We had 11 crystals that contain silicon and wanted one with a mean nearest-neighbour distance of 2.4674 Å, give or take 0.0300 Å. Each candidate took its own r2SCAN calculation in VASP 6.6.1, one after the other.

What we knew going in was the mean atomic mass of each candidate, shown below.

```
candidate     structure  mean atomic mass (u)
SiC7              P-43m                    14
SiGe6Sn            P3m1                    73
V2Si2O7           Fd-3m                    25
NaSiNO              R3m                    20
ZrHf7Si8           Pmmm                    98
Si7C9              P3m1                    19
Si3PbO8            Immm                    35
Cr3MoSi4             R3                    46
ZrHfSi2O8            P2                    38
Sc2AlSi2         P4/mbm                    35
Ti4Co7Si3Ge3        R3m                    53
```

We relied on a trend from earlier results for crystals that contain silicon: a higher mean atomic mass mostly came with a larger mean nearest-neighbour distance.

Our first calculation was for ZrHfSi2O8 and gave a mean nearest-neighbour distance of 1.8077 Å. To bring the value up, the next pick had a higher mean atomic mass. It was SiGe6Sn, whose mean atomic mass was 73 u, and the result was 2.4596 Å. That matched the target of 2.4674 Å, and the search ended after two runs.